Calculations with PBE in CP2K determine which biaxial strain in the (0001) plane brings the density of NaBiS2 (R-3m) to 5.009 g/cm³, within 0.005 g/cm³. Runs are possible only at the following settings: -1.5, -1, -0.5 and 0 %.

The first run, at -1 %, gives 5.073 g/cm³. -0.5 % is chosen next because the value so far is too high and stretching a crystal usually lowers its density. It gives 5.042 g/cm³. The last two runs define a straight line that meets the target at about +0.03 %. At 0 %, the nearest setting available, the result is 5.012 g/cm³. This meets the target of 5.009 g/cm³ within the tolerance, and the search is complete after three runs.